**The density of WSnO4 (P4/mmm) as a function of biaxial strain in the (110) plane: locating a target value**

This protocol describes a search for the biaxial strain in the (110) plane at which the density of WSnO4 (P4/mmm) equals 9.20 g/cm³ within 0.04 g/cm³. All runs use PBE in VASP 6.6.1. Each run must use one of the settings -2.4, -1.2, 0, +1.2 and +2.4 %. Other settings are not available.

We begin with 0 %, which yields 9.37 g/cm³. Known from physics: stretching a crystal usually lowers its density. With the current value too high, the search moves to +2.4 % and obtains 9.00 g/cm³. Drawing a straight line through the last two results, we expect the target near +1.1 %. The closest setting we can use is +1.2 %. It gives 9.18 g/cm³. The result is within the tolerance, which completes the search. In total we made three runs.